Using Quantum ESPRESSO at the PBE+D3(BJ) level, we searched for the biaxial strain in the (0001) plane giving ZnSiN2 (R3m) a volume per atom of 10.358 Å³, within 0.020 Å³. We can carry out calculations at -0.8, 0, +0.8 and +1.6 %, and at no other settings.

We started at 0 %, which gives 10.487 Å³.

Stretching a crystal usually gives it more volume, as is well established. With the value too high, the search moves to -0.8 % and obtains 10.362 Å³.

This meets the target: -0.8 % gives 10.362 Å³, after two runs in all.